The biaxial strain in the (100) plane required for a target density of ZrHf3O8 (P-4m2)

Which biaxial strain in the (100) plane gives ZrHf3O8 (P-4m2) a density of 9.519 g/cm³, within 0.020 g/cm³? Runs with PBEsol in VASP settle the question. Calculations are available only at the following settings: -1.6, -0.8, 0, +0.8 and +1.6 %.

Starting at 0 %, the value comes out as 9.611 g/cm³. The result is too high, and because stretching a crystal usually lowers its density, the next setting is +0.8 %. It yields 9.517 g/cm³. With this value inside the tolerance, the search is complete after two runs.